Searching among crystals of four elements for a chosen mean nearest-neighbour distance

Which of 10 crystals of four elements has a mean nearest-neighbour distance of 2.5361 Å, within 0.0200 Å? To answer this, the mean nearest-neighbour distance of one candidate after another is calculated with HSE06 in the unnamed code.

The following table lists the candidates together with their known mean atomic mass.

| candidate | structure | mean atomic mass (u) |
|---|---|---|
| In2AuBiSe2 | I-4m2 | 132.3 |
| Y2TaP3O | Immm | 66.8 |
| Hf2Co4Si3Ge | Amm2 | 75.0 |
| Li2HgSiSe4 | I-4 | 69.8 |
| ZrNb2CN2 | I4/mmm | 52.8 |
| Si3Ge4SnC8 | Fmm2 | 36.8 |
| Zr3Al3PdIr2 | P-62m | 93.9 |
| Sr4MnCuO6 | C2/m | 47.1 |
| In2CuBiSe2 | I-4m2 | 110.0 |
| Ti2Pd3MoGe3 | Amm2 | 81.0 |

Among crystals of four elements, a higher mean atomic mass has mostly gone together with a larger mean nearest-neighbour distance in earlier results, and the search uses this as a guide.

For In2AuBiSe2, the first candidate, the result is 2.6883 Å.

The result lies above the target, so the next choice is In2CuBiSe2, with a lower mean atomic mass of 110.0 u. This gives 2.6128 Å.

Joining the last two results with a straight line points to a mean atomic mass of about 87.3 u. Among those still untried, Ti2Pd3MoGe3 (81.0 u) is nearest, and its result is 2.5270 Å.

This crystal meets the requirement, and the search is complete after three runs.